**Which of the crystals of space group C2/m reaches the wanted band gap**

Task: among 14 crystals of space group C2/m, find one whose band gap is 5.8 eV, within 0.2 eV. The band gap comes from HSE06 calculations in VASP, done one at a time. The structures come from an earlier relaxation with r2SCAN.

The known mean atomic masses of the candidates are listed below.

| candidate | mean atomic mass (u) |
|---|---|
| Zr3HfN4 | 64 |
| AlIn3N4 | 53 |
| NaCo2AgO4 | 39 |
| AlInO3 | 38 |
| ZrHfN2 | 74 |
| ScAlN2 | 25 |
| HfSi3O8 | 33 |
| Sc2GaInN4 | 41 |
| Ta2O5 | 63 |
| ZnCd2C3N6 | 34 |
| Pb8Se5S3 | 134 |
| Al4CuRh | 46 |
| Zr2HfTiS8 | 55 |
| Al4GeO8 | 24 |

In crystals of space group C2/m, as earlier results show, the band gap mostly falls as the mean atomic mass rises: a higher mean atomic mass goes with a smaller band gap. This guides the search.

The first calculation, for Ta2O5, gives 4.6 eV. That is too low, so the next candidate has a lower mean atomic mass: Al4CuRh, with 46 u. It gives 0.0 eV. This is against the rule of thumb: Al4CuRh lies further from the target. Other factors besides the mean atomic mass matter. The search continues. Since the value is too low, Al4GeO8 is chosen next for its lower mean atomic mass, 24 u. It gives 5.9 eV. The result meets the target value 5.8 eV. This crystal is the one sought, found after three runs.